## Searching crystals of 5 elements for a given formation energy

The question: which of 8 crystals of 5 elements has a formation energy of -1.0251 eV/atom, within 0.0100 eV/atom? We calculate the formation energy with PBE+D3(BJ) in GPAW, one candidate at a time. The table lists the volume per atom of each candidate, as known from earlier calculations.

```
candidate              volume per atom (Å³)
TaReMo2Te4S4 (Pm)                     20.33
In2SbAsTe5Se (Pm)                     28.46
VWTe2SeS (P3m1)                       20.82
TiVWMoS8 (Pmm2)                       17.28
Nb2WSnSe4S4 (Pmm2)                    20.50
Ga2Sb2TeSe4S (Pm)                     24.10
AlGa2In5Te3Se5 (Pm)                   29.62
Al3Ga5Te2Se3S3 (P3m1)                 24.66
```

For crystals of 5 elements, earlier results suggest a simple rule: a larger volume per atom mostly means a higher formation energy. We follow it here.

1. We begin with Nb2WSnSe4S4, which gives -0.6552 eV/atom.
2. That is too high, so next we take a crystal with a smaller volume per atom: TiVWMoS8, whose volume per atom is 17.28 Å³. It gives -1.0218 eV/atom.

This crystal meets the target, and we stop after two runs.